# Selecting among crystals that contain gallium by minimum optical phonon frequency

The question is which of 13 crystals that contain gallium has a minimum optical phonon frequency of 75.10 cm⁻¹, within 3.00 cm⁻¹. The minimum optical phonon frequency is calculated with PET-OMat-S in UPET, for one candidate at a time. The table below lists the bulk modulus of each candidate. These values come from earlier calculations.

```
candidate    structure  bulk modulus (GPa)
Ga3AsPN           P3m1               80.24
Ga2InBSb4         P3m1               47.50
Ga2CS              R3m               80.77
SrGaNO2         P4/mmm              116.83
Ga4SbAs2P          R3m               55.74
Ga3InBBi5          R3m               36.74
Ga4SbAsP2          R3m               58.63
ScGaBi2O6           R3              101.48
ScGa5N6          P-4m2              158.46
Ga3In3Sb2P4       P3m1               52.44
Ga2InSbAs2        Imm2               49.41
NaGa2CuTe4       I-42m               34.21
Al5GaInAs7          Cm               62.71
```

The choice is guided by earlier results. For crystals that contain gallium, those with a higher bulk modulus mostly show a higher minimum optical phonon frequency.

1. The first calculation is for Ga2InSbAs2. Its minimum optical phonon frequency is 49.59 cm⁻¹.
2. This is too low. So the next candidate should have a higher bulk modulus. It is Ga3AsPN, with a bulk modulus of 80.24 GPa. It gives 61.69 cm⁻¹.
3. On a straight line through the last two points, the target lies at a bulk modulus of about 114.41 GPa. SrGaNO2, with 116.83 GPa, is nearest among those left. Its result is 75.08 cm⁻¹.

So this crystal meets the target of 75.10 cm⁻¹. The search stops.